For Pd7Se2 (P2_1/c), the biaxial strain in the (010) plane is varied until the volume per atom comes within 0.020 Å³ of 15.225 Å³. All runs use PBEsol in VASP 6.6.1. Runs are available only at -3.6, -2.4, -1.2 and 0 %.

At 0 %, the first result is 15.330 Å³.

The last result was too high. The choice of the next setting follows from the fact that stretching a crystal usually gives it more volume. That setting is -1.2 %. It yields 15.212 Å³.

The search ends here, after two runs. The result is within the tolerance.

Interpolating between runs gives about -1.07 % for exactly 15.225 Å³.